Finding a crystal with a chosen minimum direct gap among crystals of three elements

Target: a minimum direct gap of 1.216 eV, within 0.100 eV. Candidates: 11 crystals of three elements. I calculate them one by one with PW91, in SIESTA. All structures had been relaxed with LDA first.

The mean atomic mass of each candidate is already known:

| candidate | structure | mean atomic mass (u) |
|---|---|---|
| Ga7InN8 | P3m1 | 44.7 |
| SrHfN2 | R-3m | 73.5 |
| Y3In5N8 | Cmm2 | 59.6 |
| Ga7InAs8 | P3m1 | 75.1 |
| AlB5N6 | Cm | 13.8 |
| KAuCl4 | I4/mcm | 63.0 |
| Cd3PbSe4 | Cm | 107.5 |
| AlGaO3 | R3c | 28.9 |
| Mg3Zn5O8 | Pm | 33.0 |
| Rb2Cr2O7 | C2/c | 35.2 |
| Al3BN4 | P-43m | 18.5 |

My choice follows earlier results for crystals of three elements, in which the minimum direct gap is mostly smaller where the mean atomic mass is higher.

I start with Ga7InAs8. Its minimum direct gap comes out at 0.310 eV. Too low a result was obtained, and the next candidate, Y3In5N8, was picked for its lower mean atomic mass of 59.6 u. Its result is 1.193 eV. That matches 1.216 eV, so the search ends here.